Matching a required formation energy within a set of crystals of space group P2_13

We are looking for a formation energy of −0.28 eV/atom, within 0.02 eV/atom, among 9 crystals of space group P2_13. The formation energy is calculated for one crystal at a time, with PBEsol in SIESTA 5.4.2. We start from the mean nearest-neighbour distance of the candidates, which earlier calculations provide:

```
candidate,mean nearest-neighbour distance (Å)
RuSi,2.3868
RuGe,2.4599
CoGe,2.3702
CoSi,2.3035
NaClO3,1.7008
PtGe,2.5878
NaBrO3,1.8458
NaO3F,1.7813
NaIO3,1.9971
```

Among crystals of space group P2_13, a larger mean nearest-neighbour distance has mostly gone with a higher formation energy in earlier results, which tells us where to look. First up is RuSi, with a result of −0.68 eV/atom. Being below the target, the result points to a larger mean nearest-neighbour distance. For PtGe (mean nearest-neighbour distance 2.5878 Å), the calculation gave −0.29 eV/atom. This crystal meets the target, and we have found it after two runs.